Among 14 crystals of four elements, we seek one whose formation energy is -2.58 eV/atom within 0.10 eV/atom, calculating candidates one by one with MACE-MPA-0+D3(BJ) in MACE 0.3.16.

The following table collects the volume per atom of each candidate from earlier calculations.

```
candidate	structure	volume per atom (Å³)
In2CuAuO4	C2/m	14.592
Y2SnPbO6	R32	15.430
Ti4Ni4Si3Ge	P-43m	14.069
La2ZnSiO6	P4/mmm	11.290
ZnGe2SnN4	Cm	13.365
AlInCdO4	R3m	12.434
AuSbP2Se6	C2	25.623
ScGa2InO6	P-3m1	11.475
LaScAl2O6	P-3m1	11.751
Y2ScCu3O6	C2/m	14.604
CsLiTa2O6	Amm2	13.405
Ga4TeSe2S	P3m1	25.029
NaZr2BiO6	P4/mmm	14.210
CuSbPI	P3m1	23.233
```

For crystals of four elements, earlier results link a larger volume per atom with a higher formation energy in most cases, which indicates where to look next. The first candidate is Y2SnPbO6, with a formation energy of -2.46 eV/atom. Since the result exceeds the target, the next choice is Y2ScCu3O6, whose volume per atom of 14.604 Å³ is smaller. It yields -2.48 eV/atom. This is the crystal that matches -2.58 eV/atom, found after two runs.